Among 10 crystals of four elements, the one with a mean nearest-neighbour distance of 2.045 Å, within 0.020 Å, was sought. The mean nearest-neighbour distance was calculated for one candidate at a time at the PET-OMat-S level with UPET. The following table gives the known mean atomic mass for each candidate.

| candidate | mean atomic mass (u) |
|---|---|
| HfTi3Si4Ge4 (C2) | 60.4 |
| CdAg2SnSe4 (I-42m) | 95.3 |
| AlTlAsP (Pm) | 84.3 |
| Li6HS2Cl (C2) | 14.2 |
| Li2Mn3CoO8 (R-3m) | 26.1 |
| TiAlBi2O6 (R3) | 58.9 |
| Ru2SnPbO6 (P4/mmm) | 62.4 |
| Al2SnPbO6 (Fm-3m) | 47.6 |
| YScAlN3 (Amm2) | 33.8 |
| AlAuRu3B7 (Pm) | 50.2 |

The choice of the next candidate was based on earlier results for crystals of four elements, according to which a higher mean atomic mass is mostly accompanied by a larger mean nearest-neighbour distance.

A value of 2.475 Å was obtained for the first candidate, AlTlAsP. A crystal with a lower mean atomic mass was required, since the result was too high. For Al2SnPbO6, with 47.6 u, the calculation yielded 2.050 Å. This crystal is therefore the one that was sought, and the search was ended.